This section finds the pressure that gives W3MoS8 (Imm2) a volume per atom of 16.812 Å³. The tolerance is 0.090 Å³. r2SCAN+D3(BJ) calculations in VASP 6.6.1 are used. Runs are possible only at 0, 2, 4 and 8 GPa.

A first calculation at 8 GPa yields 16.176 Å³. The last result is too low, and pressure lowers the volume per atom. The next setting is 4 GPa. It yields 16.854 Å³. The target is met within the tolerance, and the search is complete. The exact target of 16.812 Å³ lies at about 4.25 GPa, by interpolation between runs.